**Selecting a candidate by transverse speed of sound from crystals of space group P4/mmm**

Target: a transverse speed of sound of 3.857 km/s, within 0.080 km/s, among 13 crystals of space group P4/mmm. Each candidate is calculated in turn with PBEsol in VASP.

For each candidate, the mean nearest-neighbour distance is already known from earlier calculations:

```
candidate  mean nearest-neighbour distance (Å)
MnSn2                                   2.7642
K2PdBr4                                 2.7020
Al4CuPt                                 2.5228
SrCaSn2O6                               2.1877
V2CrFe                                  2.4637
Li2AgN                                  1.9776
SrMgSe2                                 2.9515
VWSi4                                   2.5409
Nb2Cu                                   2.5744
TiTaAl2                                 2.8006
KLaSn2O6                                2.1851
CuPt2W                                  2.6776
FePdPt2                                 2.7165
```

As earlier results for crystals of space group P4/mmm show, a larger mean nearest-neighbour distance usually means a lower transverse speed of sound. Candidates are chosen with this in mind.

1. Run 1: CuPt2W, with 2.544 km/s.
2. The value is below target. A smaller mean nearest-neighbour distance should help, so SrCaSn2O6 (mean nearest-neighbour distance 2.1877 Å) was run next and gives 3.901 km/s.

Target of 3.857 km/s met. This crystal is the one the search was after.